Matching a required maximum zone-centre phonon frequency without LO shift within crystals with the half-Heusler structure

The task is to identify which of 12 crystals with the half-Heusler structure reaches a maximum zone-centre phonon frequency without LO shift of 260 cm⁻¹ within 5 cm⁻¹. Calculations with PBE in VASP 6.6.1 treat one candidate at a time.

The following table reports the volume per atom of each candidate from earlier calculations.

| candidate | volume per atom (Å³) |
|---|---|
| LuAuSn | 24.6 |
| VCoSi | 13.2 |
| NiIrSi | 14.2 |
| ScAlAu | 21.2 |
| AlGaAu | 19.0 |
| AlInAu | 21.5 |
| TiPtGe | 17.9 |
| HfZnSb | 24.7 |
| LuNiBi | 22.0 |
| ScNiBi | 20.5 |
| HfPtGe | 19.6 |
| ZrPtGe | 19.9 |

For crystals with the half-Heusler structure, earlier results indicate that the volume per atom and the maximum zone-centre phonon frequency without LO shift mostly move in opposite directions: a larger volume per atom tends to accompany a smaller value of maximum zone-centre phonon frequency without LO shift. The choice of candidates follows this. For AlGaAu, the first candidate, the calculation gives 213 cm⁻¹. This result is too low, so the next candidate has a smaller volume per atom: NiIrSi, with 14.2 Å³. It gives 258 cm⁻¹. With this result the search for a crystal matching 260 cm⁻¹ is complete.